Which biaxial strain in the (010) plane gives ScVMo2 (P2/m) a density of 7.53 g/cm³, to a tolerance of 0.01 g/cm³? Runs with PBEsol in the unnamed code settle the question. The available runs are limited to the settings -1.5, 0, +1.5 and +3 %.

A first run at 0 % gives 7.63 g/cm³.

It is known that stretching a crystal usually lowers its density. With the current value too high, the appropriate next setting is therefore +1.5 %, giving 7.53 g/cm³. That result lies within the tolerance, and the search is complete.